MgZnO2 (P3m1): setting the lattice parameter c by pressure

Our goal here: a lattice parameter c of 10.288 Å for MgZnO2 (P3m1), within 0.010 Å, by choosing the right pressure. All runs are done with rigid-ion Morse in LAMMPS. The settings we are able to run are 0, 2.5, 5, 7.5 and 10 GPa, and no others.

The first setting is 0 GPa, which gives 10.424 Å.

We know that pressure usually shortens the lattice parameters. With the current value too high, that points towards 2.5 GPa, and the run there gives 10.353 Å.

A straight line through the last two runs reaches the target at about 4.8 GPa. The nearest setting available is 5 GPa, which gives 10.287 Å.

That falls within the tolerance, so the search is finished.